**Tuning the lattice parameter a of CrBr3 (single layer) by share of Br replaced by Cl**

We search for the share of Br replaced by Cl that brings the lattice parameter a of CrBr3 (single layer) to 6.4446 Å ± 0.0200 Å, using PET-OMat-S in UPET. The accessible settings are limited to 0, 33.3, 50, 83.3 and 100 %.

Starting from 100 % gives 6.0543 Å. Since the first run, at the extreme setting, came out too low, the search can only move in one direction. 83.3 % comes next and gives 6.1086 Å. The last step went the right way but not far enough. Going further, to 50 %, gives 6.2477 Å. By a linear estimate, the target lies at about 3 %. The next run uses 0 %, the nearest available, and gives 6.4455 Å. With the result this close to 6.4446 Å, within the tolerance, no further runs are needed. The search took four runs.